### Tuning the volume per atom of B2AsP (P-4m2) by share of B replaced by Al

This entry seeks the share of B replaced by Al at which B2AsP (P-4m2) has a volume per atom of 12.395 Å³. A deviation of 0.500 Å³ is accepted. The runs use r2SCAN in the unnamed code. The permitted settings are 0, 25, 75 and 100 %. Runs at other settings are not possible.

At 100 % the result is 21.679 Å³.

The opening run used the extreme setting at one end. Its value lay above the target. The remaining candidates all lie on one side of it. Of these, 75 % comes next. It yields 19.159 Å³.

A linear estimate from the last two runs puts the target near 8 %. The run is made at 0 %, the closest setting. The result is 12.639 Å³.

The tolerance is met. The search is complete after three runs.